### Finding the biaxial strain in the (001) plane that gives Si5SnC6 (Cm) a chosen band gap

The target is a band gap of 1.390 eV for Si5SnC6 (Cm), with a tolerance of 0.008 eV. We vary the biaxial strain in the (001) plane and calculate each setting with revPBE in Quantum ESPRESSO 7.5. All structures used here were first relaxed with PBE. Keep in mind that calculations can be run only at -3, -2, -1 and 0 %, so the answer has to be one of these settings.

At 0 %, the first calculation gives 1.412 eV. Because the first run already sat at the end of the range and came out too high, every remaining setting lies on one side of it. We therefore continued with -1 % and obtained 1.389 eV. Since this is within the tolerance, we stop here. If we interpolate between the runs, the setting for exactly 1.390 eV comes out at about -0.96 %.